## Pressure as a control on the density of Al2PN (P3m1)

At which pressure would the density of Al2PN (P3m1) come to 2.87 g/cm³, within 0.01 g/cm³? We answered this with PET-OMat-S runs in UPET. The search was limited to the settings for which runs were possible, namely 0, 2.5, 5 and 7.5 GPa.

At 5 GPa, the first result was 2.81 g/cm³.

So far the value had been too low. As pressure raises the density, the search continued at 7.5 GPa, where the result was 2.87 g/cm³. This met the target of 2.87 g/cm³ within the tolerance after two runs in total.